For MoSeS (P6_3mc), I look for the biaxial strain in the (0001) plane that brings the minimum direct gap to 1.50 eV, with a tolerance of 0.01 eV. Each run is a PBE+D3(BJ) calculation in GPAW. I can only run the calculation at the following settings: 0, +0.75, +1.5 and +2.25 %.

At 0 % the calculation gives 1.58 eV. At the extreme setting I started from, the result was too high. With just one direction left open, +0.75 % is next, and it gives 1.50 eV. The result is close enough to the target, so I end the search after two runs.